### Selecting by density of states near the Fermi level among crystals of space group P4/mmm

I sought, among 15 crystals of space group P4/mmm, a crystal with a density of states near the Fermi level of 0.647 states/eV per atom within 0.030 states/eV per atom. The density of states near the Fermi level was computed with r2SCAN in the unnamed code, one candidate at a time.

The table below gives the mean nearest-neighbour distance for each candidate, as obtained in earlier calculations.

| candidate | mean nearest-neighbour distance (Å) |
|---|---|
| Al3PtRu2 | 2.5659 |
| TaAl2Cu | 2.7305 |
| Ta3WMo2 | 2.7856 |
| AuPt | 2.8266 |
| Ti5Ni3 | 2.5964 |
| Ta5CoMo4 | 2.7504 |
| Al4Ni5Cu | 2.4592 |
| Hf2CuPt | 2.8177 |
| NiAuSn4 | 2.7626 |
| Zn2CdCu | 2.6163 |
| TiAl | 2.8146 |
| La2MgTlAg4 | 3.1153 |
| Ru3MoSi2 | 2.5177 |
| TiTaAl5W | 2.7646 |
| AgPt5 | 2.7802 |

To choose among the candidates, I rely on a trend seen in earlier results for crystals of space group P4/mmm: where the mean nearest-neighbour distance is larger, the density of states near the Fermi level is mostly higher as well.

A first calculation, for Al3PtRu2, gives 0.406 states/eV per atom.

Too low. The next choice is therefore Ta5CoMo4, with a larger mean nearest-neighbour distance of 2.7504 Å. Its result is 0.645 states/eV per atom.

This is the crystal I was looking for, so the search ends here, after two runs.